Screening crystals that contain aluminium by elastic constant C12

The question is which of 13 crystals that contain aluminium comes within 4 GPa of an elastic constant C12 of 135 GPa. Calculations with PET-OMat-S in UPET check one candidate at a time.

Earlier calculations supply the volumes per atom listed here for all candidates.

| candidate | volume per atom (Å³) |
|---|---|
| Al2Ga3BiAs4 (R3m) | 25.5 |
| V3Al3As8 (R3) | 25.4 |
| Mn2AlAs3 (P-6m2) | 17.0 |
| Al6SbAs5 (P3m1) | 24.6 |
| ScAl5N6 (P3m1) | 11.3 |
| Hf4Al2CN (P-3m1) | 16.3 |
| AlIn2SbN2 (P3m1) | 18.9 |
| Al7As5P2 (R3m) | 22.7 |
| ScAl3N4 (Pm-3m) | 9.4 |
| Al5BiP4 (I-4) | 22.8 |
| AlSnAsSe (P4/mmm) | 22.9 |
| Al2BAsP2 (I-4m2) | 18.3 |
| Al6CoCu (P-6m2) | 14.9 |

The choice follows a trend seen in earlier results for crystals that contain aluminium. Those with a larger volume per atom mostly have a lower elastic constant C12.

1. The first candidate is V3Al3As8, with an elastic constant C12 of 41 GPa.
2. The result falls short of the target. We move to a smaller volume per atom and pick ScAl5N6 (11.3 Å³), which gives 117 GPa.
3. The result stays under the target. The next candidate, ScAl3N4, has a smaller volume per atom (9.4 Å³) and gives 137 GPa.

The result matches the target of 135 GPa within the tolerance. This is the crystal the search looks for.